I want the minimum direct gap of MgZnSeS (P3m1) to come to 1.511 eV, within 0.005 eV, and I search for the biaxial strain in the (0001) plane that achieves this with PBE calculations in GPAW 26.7.0. Runs are available at 0, +1, +2 and +3 % and at no other setting.

I begin with 0 %, which yields 1.610 eV. Because the first setting was already the last one available in its direction, a value that is too high leaves me with one side to search. I pick +1 % and obtain 1.597 eV. That step was in the right direction, though too small. At +2 %, further along, I get 1.576 eV. The direction is right but the step was not large enough. I continue to +3 % and obtain 1.514 eV. Close enough: the search finishes here, after four runs in total.